### Finding the biaxial strain in the (001) plane that gives HfO2 (P4_2/nmc) a chosen band gap

For HfO2 (P4_2/nmc), I searched for the biaxial strain in the (001) plane that gives a band gap of 4.76 eV within 0.01 eV, using calculations with TPSS in Quantum ESPRESSO. All structures were taken from an earlier relaxation with PBEsol. My calculations are limited to the settings -3, -2, -1 and 0 %.

My first run, at 0 %, gave 4.79 eV. The starting setting was already at the limit of the range, and the value was too high, so only one direction was left to search. The run with -1 % gave 4.76 eV. Because this result is within the tolerance of the target, I did not need any further runs.